### Selecting a crystal by minimum direct gap from crystals of space group I-4

The goal is a minimum direct gap of 1.16 eV, with a tolerance of 0.09 eV. We go through 15 crystals of space group I-4 one at a time and calculate the minimum direct gap with LDA in VASP 6.6.1. A relaxation with PBEsol precedes these calculations and supplies the crystal structures.

For all candidates, the mean atomic mass is available beforehand, as listed below.

| candidate | mean atomic mass (u) |
|---|---|
| CuAuRe2O8 | 63.41 |
| YAlAg2H8 | 28.31 |
| Ca2TiGeN4 | 32.09 |
| AlPS4 | 31.03 |
| Cd5Te4Se | 115.14 |
| AlInCdTe4 | 109.23 |
| GaInTe5 | 117.51 |
| Cd4HgTe5 | 128.82 |
| VAlSe4 | 65.63 |
| ScAl2InN4 | 33.72 |
| AlGaCdTe4 | 102.79 |
| YScAg2H8 | 29.81 |
| AgAuRe2O8 | 67.10 |
| GaCu2BSe4 | 65.44 |
| Si5GeN8 | 23.22 |

For crystals of space group I-4, earlier results indicate that the mean atomic mass and the minimum direct gap mostly move in opposite directions. The search therefore picks candidates by their mean atomic mass. First, we calculate ScAl2InN4 and obtain 2.83 eV. The result lies above the target. We move to a higher mean atomic mass and take AlInCdTe4 (109.23 u), which yields 1.10 eV. With this result, the crystal matches the target, and the search finishes.